**Finding the strain along [001] under uniaxial stress that gives NbAlO4 (Cmmm) a target volume per atom**

We want the volume per atom of NbAlO4 (Cmmm) to come to 10.704 Å³, give or take 0.004 Å³, and we look for the strain along [001] under uniaxial stress that does this. Each run is a SevenNet-l3i5 calculation in SevenNet 0.13.0. Only 0, +1, +2 and +3 % can be chosen as settings for a run.

At +3 %, the starting point, the result is 10.763 Å³. The current value is too high, and since stretching a crystal usually gives it more volume, we choose +2 % for the next run. It yields 10.735 Å³. Fitting a straight line through the last two results gives about +0.9 %. The next run is at +1 %, as close as we can get, and it gives 10.707 Å³. With this, we are within the tolerance of the target, and no further runs are needed.